**Selecting one of the crystals of three elements by its minimum direct gap**

Which of 10 crystals of three elements has a minimum direct gap of 6.26 eV, within 0.08 eV? The minimum direct gap is calculated one candidate at a time with WC in GPAW. The geometries used here come from a prior PBE relaxation.

The candidates and their known mean atomic mass are listed here.

```json
[
  {"candidate": "SiGeO4", "structure": "P-42_1m", "mean atomic mass (u)": 27.5},
  {"candidate": "Pb4Te3Se", "structure": "P3m1", "mean atomic mass (u)": 161.3},
  {"candidate": "GaBiO4", "structure": "P3_121", "mean atomic mass (u)": 57.1},
  {"candidate": "Sc3TaO7", "structure": "Cmmm", "mean atomic mass (u)": 38.9},
  {"candidate": "Al3Sb2As", "structure": "P3m1", "mean atomic mass (u)": 66.6},
  {"candidate": "LiBiO2", "structure": "P6_3/mmc", "mean atomic mass (u)": 62.0},
  {"candidate": "Hf5GeN8", "structure": "R-3m", "mean atomic mass (u)": 76.9},
  {"candidate": "Zn2SeS", "structure": "R3m", "mean atomic mass (u)": 60.4},
  {"candidate": "HfTiO4", "structure": "P2_1", "mean atomic mass (u)": 48.4},
  {"candidate": "SiCO4", "structure": "F222", "mean atomic mass (u)": 17.3}
]
```

For crystals of three elements, a higher mean atomic mass mostly goes with a smaller minimum direct gap. The choice of candidate follows this.

First candidate: Zn2SeS. Result: 1.21 eV. Too low. Next is SiCO4, whose mean atomic mass is lower at 17.3 u. The result is 6.29 eV. This crystal is the one that was looked for.